## Finding the strain along [001] under uniaxial stress that gives NiCu8Sb3 (I-4m2) the transverse strain we want

We want to find the strain along [001] under uniaxial stress at which NiCu8Sb3 (I-4m2) has a transverse strain of -0.368 %, give or take 0.040 %. To get there, we run PBEsol in VASP 6.6.1. We can only run it at -1, -0.5, +0.5 and +1 %, so those are the settings to pick from.

Starting at -0.5 %, we get 0.184 %.
So far the result is too high. The physics helps here: a crystal that is stretched in one direction usually shrinks across it. Following that, we pick +0.5 %, which comes out at -0.173 %.
A straight line through the last two runs hits the target at about +1.05 %. The nearest setting we can use is +1 %, which gives -0.342 %.
That lands inside the tolerance around the target of -0.368 %, so we stop.